The question here is which of 14 films that contain gallium has an electron affinity of 3.89 eV, within 0.04 eV. We calculate the electron affinity for one candidate at a time, using HSE06@PBE in GPAW. We took the structures as relaxed with r2SCAN and did not relax them again.

The table below gives the band gap for each candidate, taken from earlier calculations.

| candidate | crystal structure | film | band gap (eV) |
|---|---|---|---|
| AlGaSbAs(11-20) | P3m1 | 6.3 Å | 1.018 |
| AlGa2As3(010) | Imm2 | 12.1 Å | 1.562 |
| Ga5As4P(100) | Imm2 | 4.0 Å | 2.338 |
| Al2GaN3(11-20) | P-3m1 | 8.7 Å | 1.709 |
| AlGa3As2P2(010) | Cm | 9.8 Å | 1.544 |
| GaInP2(11-20) | P3m1 | 4.0 Å | 2.600 |
| GaBN2(11-20) | P3m1 | 4.3 Å | 2.768 |
| AlGa3P2N2(010) | Cm | 7.0 Å | 2.623 |
| Al2GaSb2As(100) | Imm2 | 10.7 Å | 1.297 |
| AlGa2Sb2As(100) | Imm2 | 8.6 Å | 1.078 |
| GaIn3P4(010) | Cm | 6.1 Å | 1.844 |
| Li3AlGa2Se3S3(010) | Cm | 5.5 Å | 2.603 |
| AlGa2InP4(010) | Cm | 3.9 Å | 2.762 |
| Ga6SbAs5(10-10) | P31m | 6.1 Å | 1.290 |

In films that contain gallium, as earlier results show, the electron affinity mostly decreases as the band gap becomes larger. This served as our guide in the search.

1. We start with Ga5As4P(100), which gives 3.38 eV.
2. The last result falls short, so we go to AlGa3As2P2(010), where the band gap is smaller (1.544 eV). The calculation gives 4.08 eV.
3. A linear estimate from the last two results gives a band gap of about 1.760 eV. The closest remaining candidate is Al2GaN3(11-20), at 1.709 eV. It gives 3.81 eV.
4. The next candidate is chosen with a straight line through the last two results, which meets the target at a band gap of about 1.660 eV. This is closest to AlGa2As3(010) (1.562 eV), which gives 3.90 eV.

This crystal is the one the search was after. Finding it took four runs in total.